Task: among 12 crystals of space group R3c, find one with a volume per atom of 11.55 Å³ (tolerance 0.10 Å³). Method: PBEsol, in Quantum ESPRESSO, one candidate per run. The mean atomic mass of each candidate is already known:

| candidate | mean atomic mass (u) |
|---|---|
| ScTiO3 | 28 |
| TiMnO3 | 30 |
| FeSbO3 | 45 |
| RuSbO3 | 54 |
| LiTaSe3 | 85 |
| ZrZnO3 | 41 |
| ScInO3 | 42 |
| TiAlO3 | 25 |
| ScAlO3 | 24 |
| ScGaO3 | 33 |
| AlInO3 | 38 |
| LiTaO3 | 47 |

For crystals of space group R3c, earlier results indicate that mean atomic mass and volume per atom mostly rise together: a higher mean atomic mass usually means a larger volume per atom. The next candidate is picked on this basis.

Run 1, FeSbO3: 12.33 Å³. Since the last result is too high, the next candidate has a lower mean atomic mass: ZrZnO3, at 41 u, giving 11.58 Å³. The target is 11.55 Å³, and this crystal meets it. Total: two runs.